For Na2S3 (Cmc2_1), the density is to reach 3.84 g/cm³, within 0.08 g/cm³. The share of S replaced by Se needed for this is found with r2SCAN calculations in GPAW 26.7.0. Runs are available only at 0, 16.7, 66.7, 83.3 and 100 %.

Starting at 66.7 %, the value is 3.27 g/cm³. This is too low. One run does not show which way to go. So a second run is made at 0 %. It gives 2.22 g/cm³.

The result is further from the target than before. The search turns to 83.3 %, on the other side. It gives 3.54 g/cm³. This is closer, but still short of the target. The next run goes on to 100 %. It gives 3.81 g/cm³. This meets the target of 3.84 g/cm³ within the tolerance. The search is complete.